Here's the question. At what pressure does the band gap of ZnGa4CdO8 (F-43m) reach 2.03 eV, within 0.03 eV? We answer it with PBEsol+D3 calculations in PySCF 2.15.1. Before these runs, the structures had already been relaxed, using PBEsol. We can't pick any setting we like. We can run at 0, 5, 10 and 20 GPa, and only there.

Start with 0 GPa. It comes out at 1.89 eV. Too low at the extreme setting. So we can drop that end and look only the other way. 5 GPa is next. The result is 2.04 eV. That is inside the tolerance. We end the search after two runs. Between the runs, an interpolation puts exactly 2.03 eV near 4.67 GPa.